Finding a crystal with a chosen volume per atom among crystals of space group Cm

Which of 9 crystals of space group Cm has a volume per atom of 30.04 Å³, within 0.50 Å³? To answer this, candidates are calculated one after another with PET-OMAD-S in UPET.

The mean atomic mass is already known for each candidate and is listed in the table below.

```
candidate,mean atomic mass (u)
Al8In2Sb5P5,60.5
Al3InAs3P,56.4
ScAl2In3N6,44.0
ReW3O12,58.1
Al3Ga2InSb6,88.8
TiTaSiGe,82.4
ZnCd6S7,68.9
ScGaO3,32.5
AlInS3,47.6
```

The next candidate was chosen using a trend from earlier results for crystals of space group Cm: a higher mean atomic mass mostly goes with a larger volume per atom.

1. The first calculation, for ZnCd6S7, gives 23.86 Å³.
2. Since the value is too low, the next candidate is Al3Ga2InSb6, with a higher mean atomic mass of 88.8 u. Its result is 29.77 Å³.

This is within the tolerance, and the search ended after two runs with this crystal.